Which of 10 crystals that contain antimony has a density of 5.01 g/cm³, to within 0.10 g/cm³? To find out, the density is calculated for one candidate at a time with LDA in CP2K. The table below gives the mean atomic mass, already known, for each of the candidates.

| candidate | mean atomic mass (u) |
|---|---|
| Sb2P2Te3Se3 (Pm) | 92.52 |
| AlGa7Sb8 (Pmm2) | 93.07 |
| Al7Sb3As4 (R3m) | 60.99 |
| Al3Ga2Sb3As2 (R3m) | 73.55 |
| InGeSbTe4 (R3m) | 117.09 |
| GaAlSb2 (R3m) | 85.06 |
| InSb (NiAs type) | 118.29 |
| In4Sb3P (Pmm2) | 106.94 |
| Bi2Sb2Te5Se (Cm) | 137.85 |
| AlSb2As3 (I-4m2) | 82.54 |

The choice is guided by what earlier results show for crystals that contain antimony: those with a higher mean atomic mass mostly also have a higher density.

Beginning with Sb2P2Te3Se3, we obtain a density of 5.76 g/cm³. Since the value is above the target, a crystal with a lower mean atomic mass comes next. Al3Ga2Sb3As2, whose mean atomic mass is 73.55 u, yields 4.74 g/cm³. Joining the last two results with a straight line gives a mean atomic mass of about 78.57 u for the target, and among the remaining crystals AlSb2As3 (82.54 u) lies nearest. Its result is 5.01 g/cm³. This is the crystal being sought, so the search ends here.